# Finding the pressure that gives CuBiO2 (P4mm) a chosen mean nearest-neighbour distance

This search looks for the pressure that gives CuBiO2 (P4mm) a mean nearest-neighbour distance of 2.094 Å, to within 0.001 Å. Each run is a PBEsol calculation in VASP. The possible settings are 0, 2, 4 and 8 GPa. Values between them were not calculated.

The first run is made at 0 GPa. The result is 2.104 Å. The last result was too high. In general, pressure usually brings the atoms closer together. This led to 2 GPa as the next setting, with a result of 2.099 Å.

By a linear estimate, the target lies at about 4.0 GPa. The run is made at 4 GPa, the nearest possible setting. It yields 2.094 Å. This is close enough to the target. The search took three runs in all.